Which biaxial strain in the (111) plane gives AlAs (zinc blende) the wanted mean nearest-neighbour distance

The mean nearest-neighbour distance of AlAs (zinc blende) is to be brought to 2.445 Å (tolerance 0.001 Å) by varying the biaxial strain in the (111) plane. Each run uses PBEsol in VASP 6.6.1. Runs can be set up at -1, 0, +1 and +2 %. Intermediate settings are not possible.

At 0 % the first run gives 2.460 Å. Current value: too high. Since stretching a crystal usually moves its atoms apart, the next setting is -1 %. Result: 2.445 Å. That meets the target 2.445 Å within tolerance. Search stopped after two runs.